A wanted bulk modulus among crystals that contain phosphorus: search notes

Question: which of the 13 crystals that contain phosphorus has a bulk modulus of 72.2 GPa, within 2.0 GPa? I calculate the bulk modulus with PET-OMat-S+D3(BJ) in UPET 0.3.1, one candidate at a time. From earlier calculations I already have the formation energy of each candidate:

```
candidate      structure  formation energy (eV/atom)
Al4SbAs2P          P-42m                     -0.3267
AlGa2In3P6          P3m1                     -0.2870
Al3Tl3Sb2AsP3       P31m                     -0.0114
In2AsP               R3m                     -0.1690
In7Sb3As3P            P1                     -0.0986
P2Se3               R-3m                      0.0305
GaAsP2                Cm                     -0.0159
Ga5As4P               Cm                     -0.3098
GaAlP2               R3m                     -0.4913
Cd2As3P               C2                     -0.0006
Al7Sb3As3P            P1                     -0.2626
Al3GaIn2P6            Cm                     -0.4045
AsPS3             P2_1/c                     -0.2281
```

In earlier results for crystals that contain phosphorus, formation energies and bulk moduli mostly move in opposite directions, a higher formation energy with a lower bulk modulus. That guides which candidate I try.

First candidate: AsPS3. Its bulk modulus comes out as 20.4 GPa.

The result is too low. Next is Al3GaIn2P6, with a formation energy of -0.4045 eV/atom, which is lower. It gives 78.3 GPa.

Taking the last two results as a straight line, the target lies at a formation energy near -0.3859 eV/atom, so I calculate Al4SbAs2P (-0.3267 eV/atom) next: 71.0 GPa.

This crystal meets the target of 72.2 GPa, and the search is over.